I searched for the biaxial strain in the (0001) plane at which the band gap of ScAlGaInO6 (R3) comes to 3.31 eV, with a tolerance of 0.03 eV, running PBE in VASP 6.6.1. For this I'm restricted to runs at -3, -1.5, 0, +1.5 and +3 %.

First I tried 0 %. That gives 3.11 eV. This is below the target, but one run isn't enough to know where to go, so the second run was at +3 %, giving 2.60 eV. From a linear estimate on the last two runs, the target should be at about -1.2 %. I went with -1.5 %, the nearest option, and it gives 3.26 eV. Right direction, not far enough. Going on to -3 % gives 3.33 eV. That meets the target within the tolerance, after four runs.